Calculations with PBEsol0 in VASP 6.6.1 are used to identify which of 11 crystals of space group P4/mmm reaches a minimum direct gap of 1.542 eV, within 0.100 eV. The candidates are treated one at a time. The crystal structures used here had previously been relaxed with r2SCAN. As a guide, the following table gives the mean atomic mass of each crystal, already known.

| candidate | mean atomic mass (u) |
|---|---|
| BaTiAl2O6 | 33.5 |
| YSc5N6 | 33.1 |
| Sr3ZrTi2O9 | 39.6 |
| BaTi2PbO6 | 53.6 |
| ScTaPb2O6 | 73.6 |
| Sc5AlN6 | 28.0 |
| Sr3ZrHf2O9 | 57.0 |
| Sc5InN6 | 35.3 |
| HfTiPb2O6 | 73.7 |
| Sc5GaN6 | 31.5 |
| Sr2ScTaO6 | 49.7 |

The choice of candidates is guided by a trend seen in earlier results for crystals of space group P4/mmm, in which a higher mean atomic mass is mostly accompanied by a larger minimum direct gap.

Calculated first, BaTiAl2O6 has a minimum direct gap of 2.445 eV.

The last result lies above the target, which points to a crystal with a lower mean atomic mass. Sc5AlN6, at 28.0 u, produces 1.627 eV.

With this value close to 1.542 eV, the search has found its crystal after two runs.